**Screening crystals that contain silicon by bulk modulus**

Among 15 crystals that contain silicon, we look for one with a bulk modulus of 129 GPa ± 7 GPa. Candidates are calculated one by one with SevenNet-0 in SevenNet 0.13.0. Known volumes per atom from earlier calculations, one per candidate:

| candidate | volume per atom (Å³) |
|---|---|
| ZnCdSi2Bi4 (I-4) | 33.182 |
| Mg2TiSiO6 (R-3) | 9.828 |
| CdSi2SnO7 (C2) | 12.400 |
| Hf2VRu3Si3 (Amm2) | 15.083 |
| Na8TiSiO8 (P1) | 13.891 |
| Zr2HfTiSi8 (Cm) | 16.174 |
| Si7Ge3Sn2 (P3m1) | 23.313 |
| TiSiO4 (I4_1md) | 9.287 |
| HfSi3C4 (P3m1) | 11.685 |
| HfSi5N8 (Pm) | 11.640 |
| Hf2Nb2SiN5 (Immm) | 10.655 |
| TiMo2Si2C5 (R3m) | 11.848 |
| Zn2SiO4 (Pbam) | 9.516 |
| BeFeCoSi (F-43m) | 9.726 |
| Mg2SiGeSe6 (R3) | 22.438 |

Earlier results for crystals that contain silicon show that those with a larger volume per atom mostly have a lower bulk modulus. This guides the choice.

The search starts with TiSiO4, which yields 252 GPa. The last result is above the target, so Mg2SiGeSe6 follows, whose volume per atom of 22.438 Å³ is larger. It yields 61 GPa. A straight line through the last two results puts the target at a volume per atom of about 17.756 Å³. Of the remaining candidates, Zr2HfTiSi8 comes nearest (16.174 Å³) and gives 133 GPa. That matches the target of 129 GPa, and the search among the crystals stops here.